At which pressure does NaLaTi2O6 (P4/mmm) have a band gap of 2.017 eV, within 0.006 eV? This is determined with AM05 calculations in VASP. The calculations used structures previously relaxed with r2SCAN. Permitted settings for the runs are 0, 2.5, 5, 7.5 and 10 GPa. Intermediate values are not available.

The first run, at 0 GPa, gives 1.906 eV. The opening run at the end of the available range fell short of the target. With one side excluded, 5 GPa is tried next. It gives 1.966 eV. A linear estimate from the last two runs puts the target at about 9.2 GPa. The run at 10 GPa, the closest setting, gives 2.019 eV. That meets the target within the tolerance. The search stops here after three runs.